## Finding the biaxial strain in the (001) plane at which Ge2Se3S (C2) reaches a target volume per atom

This search varies the biaxial strain in the (001) plane for Ge2Se3S (C2) until its volume per atom comes within 0.060 Å³ of 28.034 Å³. Each run uses SevenNet-0 in SevenNet. Runs are possible only at -2.4, -1.2, 0, +1.2 and +2.4 %.

A run at 0 % opens the search with 28.348 Å³. Because stretching a crystal usually gives it more volume, a value that is too high calls for a step toward -2.4 %. That run yields 27.744 Å³. A straight line through the last two runs reaches the target near -1.2 %. The nearest available setting is -1.2 %, which gives 28.048 Å³. That is within the tolerance. The search ends after three runs.